We ask which of 15 crystals that contain cadmium has a mean nearest-neighbour distance of 2.388 Å, within 0.040 Å, and calculate the mean nearest-neighbour distance one candidate at a time with PET-OMat-S in UPET.

The following table lists the mean atomic mass, known beforehand for every candidate.

| candidate | structure | mean atomic mass (u) |
|---|---|---|
| Mg2Zn2Cd4Te5Se3 | Pm | 94.00 |
| CdHgTeSe | Pm | 129.89 |
| Cd2PbTe3 | P3m1 | 135.80 |
| CdS | rock salt | 72.23 |
| Mg2Cd4Te3S3 | P3m1 | 81.44 |
| MgZn3Cd2O6 | Cm | 45.10 |
| PrCd3 | R-3m | 119.53 |
| Cd2P3Cl | C2/c | 58.87 |
| Rb2HfCdTe4 | P-6m2 | 121.53 |
| MgCdF4 | Cmmm | 35.45 |
| CdGeO3 | R-3 | 46.61 |
| Zn3Cd5Se7S | R3m | 83.94 |
| In2CdSe4 | I-42m | 93.99 |
| ScCdSi | P-6m2 | 61.82 |
| ZnCd3Te2Se2 | P3m1 | 101.97 |

The choice follows a trend in earlier results for crystals that contain cadmium: a higher mean atomic mass usually comes with a larger mean nearest-neighbour distance.

We begin with PrCd3, which gives 3.187 Å. The result exceeds the target. We therefore pick CdGeO3, whose mean atomic mass is lower at 46.61 u, and obtain 1.980 Å. A linear estimate from the last two results suggests a mean atomic mass of about 71.26 u. Among those left, CdS is closest with 72.23 u. Its result is 2.752 Å. A linear estimate from the last two results suggests a mean atomic mass of about 60.15 u. Among those left, Cd2P3Cl is nearest, at 58.87 u. Its result is 2.413 Å. The search therefore ends with this crystal after four runs.